Target ionisation energy: 3.52 eV, within 0.08 eV. Candidates: 12 films with (11-20) faces that contain carbon. Calculated one by one, r2SCAN, the unnamed code.

Earlier calculations give the mean nearest-neighbour distance of each candidate. They are listed below.

```
candidate,crystal structure,film,mean nearest-neighbour distance (Å)
ScIn3C3(11-20),P-6m2,5.7 Å,2.15
GeSn3C2(11-20),P3m1,7.6 Å,2.23
Al8SiSnC4(11-20),–,"7 Å, Sn at the surface",2.04
In2CO(11-20),P3m1,3.7 Å,2.09
Si3Ge2SnC2(11-20),P3m1,9.1 Å,2.02
HfSiC2(11-20),R3m,9.8 Å,1.93
Sc2SeC(11-20),R3m,11.4 Å,2.24
RbSrCO3F(11-20),P-6m2,13.2 Å,1.84
SiC2(11-20),P3m1,8.8 Å,1.66
Nb3VC2(11-20),P3m1,9.3 Å,2.08
MgCN2(11-20),P6_3/mmc,6.5 Å,1.44
Al8SiGeC4(11-20),–,"7 Å, Ge at the surface",2.03
```

Among films with (11-20) faces that contain carbon, earlier results link a larger mean nearest-neighbour distance to a lower ionisation energy in most cases. The choice follows this.

1. First calculation, In2CO(11-20): 5.26 eV.
2. The value is too high. With a larger mean nearest-neighbour distance of 2.24 Å, Sc2SeC(11-20) is next and gives 3.54 eV.

That matches the target of 3.52 eV. This is the crystal we looked for.